### Looking among crystals of four elements for one with a given shear modulus

Out of 14 crystals of four elements, which one has a shear modulus of 18 GPa within 3 GPa? Candidates are calculated one at a time with PBE in Quantum ESPRESSO to answer this.

The table below lists the mean nearest-neighbour distance for each candidate, taken from earlier calculations.

| candidate | structure | mean nearest-neighbour distance (Å) |
|---|---|---|
| CsPbIF2 | P4/mmm | 2.8884 |
| Sr2CaMoO6 | Fm-3m | 2.1561 |
| Cd4SiSnO8 | F-43m | 1.9614 |
| B3SbAsP | P3m1 | 2.0498 |
| Zn4SiSnO8 | F-43m | 1.8995 |
| SrTi2PbO6 | Pmm2 | 1.9932 |
| Zn2Cd2TeSe3 | Pmm2 | 2.5703 |
| YAlInN3 | P3m1 | 2.2567 |
| Ca6SiCO2 | Fm-3m | 2.5063 |
| V2MnCoP2 | R3m | 2.2952 |
| RbKZn2F6 | Fm-3m | 2.2494 |
| BaSrSeO | P4/mmm | 2.9585 |
| Zn6Te4SeS | C222 | 2.5453 |
| Na2NbSbO6 | Fm-3m | 2.1441 |

Since earlier results for crystals of four elements show that a larger mean nearest-neighbour distance mostly comes with a lower shear modulus, that relation is used to decide which candidate to try.

The first candidate is YAlInN3, and its shear modulus comes out at 81 GPa. As the result lies above the target, the search continues with CsPbIF2, where the mean nearest-neighbour distance is larger at 2.8884 Å, and obtains 10 GPa. The value falls short, so the next choice is Zn2Cd2TeSe3, whose mean nearest-neighbour distance of 2.5703 Å is smaller. Its result is 19 GPa. So Zn2Cd2TeSe3 is the answer, giving 19 GPa, and the search needed three runs.